## Finding a crystal with the wanted effective hole mass among crystals that contain germanium

Which of 14 crystals that contain germanium has an effective hole mass of 0.87 mₑ, within 0.07 mₑ? We calculate the effective hole mass one candidate at a time with LDA in SIESTA 5.4.2.

Previous calculations supply the band gap for all candidates. We list them here.

```
candidate              band gap (eV)
Hf3Ge3N8 (C2)                  1.544
TiNiGe (half-Heusler)          0.709
Mg2SiGeN4 (Pc)                 3.611
Mg2SiGeN4 (P2_1)               3.615
GeBiSbSe4 (R3m)                0.298
Si10GeSn (Cm)                  0.367
GeSn6C5 (P31m)                 0.345
YInGe2O7 (C2)                  2.820
Zr3GeO8 (Amm2)                 2.392
HfSiGe2O8 (Cmm2)               2.114
MgGeO2 (Cm)                    1.137
In2SiGeO7 (Cm)                 2.435
Si7Ge (P-4m2)                  0.428
ZrHfTiGeO8 (I-4)               3.143
```

Earlier results for crystals that contain germanium show that those with a larger band gap mostly have a larger effective hole mass. We use this to guide the choice.

Our first calculation, for Si7Ge, yields 0.20 mₑ. The result is too low. Next comes Hf3Ge3N8, whose band gap is larger at 1.544 eV, and it yields 0.86 mₑ. This crystal matches the target of 0.87 mₑ, and the search ends.